At which thickness of a film with (11-20) faces does the surface energy of B3SbP2 (P3m1) reach 1.25 J/m², to within 0.01 J/m²? Calculations with PBE in VASP can answer that. The search is confined to 5.1, 6.8, 8.5 and 10.2 Å, as these are the only settings at which runs can be made.

The search opens at 8.5 Å, with a result of 1.17 J/m². Too low, then. To learn which way the value moves, a second calculation at 10.2 Å follows, and it yields 1.12 J/m². The last step went the wrong way, so the next run is on the other side, at 6.8 Å. It gives 1.18 J/m². Closer, but not close enough. Pushing on to 5.1 Å gives 1.25 J/m². This lands close enough to the target of 1.25 J/m², and the search stops there.